The aim is to find the pressure at which the band gap of MgIn2GeO6 (P-6m2) reaches 0.286 eV, within 0.006 eV. This is determined by calculations with LDA in VASP. Runs are restricted to the settings 2, 4, 6 and 8 GPa.

At 2 GPa, the first run yields 0.164 eV. The value from the first run was too low, and that run already used an extreme setting. So the search can only go one way. 6 GPa comes next and gives 0.251 eV. The straight line through the two most recent points crosses the target at about 7.6 GPa. A run at 8 GPa, the nearest available setting, gives 0.290 eV. As this is within the tolerance of the target value, no further runs were made. The search required three runs.